Selecting a crystal by effective hole mass from among crystals that contain arsenic

This workflow searches 13 crystals that contain arsenic for an effective hole mass of 0.43 mₑ, accepting results within 0.10 mₑ. Each candidate is calculated in turn with r2SCAN in the unnamed code. Values of minimum direct gap from earlier calculations are available for all candidates:

```
candidate     structure  minimum direct gap (eV)
Al2GaB3As6         P3m1                    0.429
Al2Ga4AsP5         Pmm2                    1.884
MgBeSi2As4          I-4                    1.476
MgAs2O6            C2/m                    3.548
Ga6AsN5            P31m                    1.440
In5AsP4            Imm2                    0.790
Al5As4P            Imm2                    1.781
Ba3B2As4     P2_12_12_1                    1.815
CaBiAsO6           P312                    2.413
Ga3In4AsP6           Cm                    1.206
In4AsP3            Amm2                    0.736
Ga2In4As3P3          Cm                    0.634
Al5AsP4            Imm2                    1.776
```

In earlier results for crystals that contain arsenic, crystals whose minimum direct gap is larger mostly have an effective hole mass that is larger as well. This trend steers the search. We begin with CaBiAsO6, which gives 3.92 mₑ. Too high. The next choice is Al2GaB3As6, whose minimum direct gap of 0.429 eV is smaller, and it yields 0.26 mₑ. Drawing a straight line through the two most recent results points to a minimum direct gap near 0.521 eV. We therefore try Ga2In4As3P3 (0.634 eV) and obtain 0.12 mₑ. Against the rule of thumb, Ga2In4As3P3 takes the value further from the target. Clearly the minimum direct gap is not all that matters, and the search goes on. Since the value is too low, In5AsP4 is tried next because of its larger minimum direct gap of 0.790 eV. Its result is 0.15 mₑ. Too low. The next choice is Ga6AsN5, whose minimum direct gap of 1.440 eV is larger, and it yields 0.39 mₑ. This crystal meets the target of 0.43 mₑ, which concludes the search after five runs.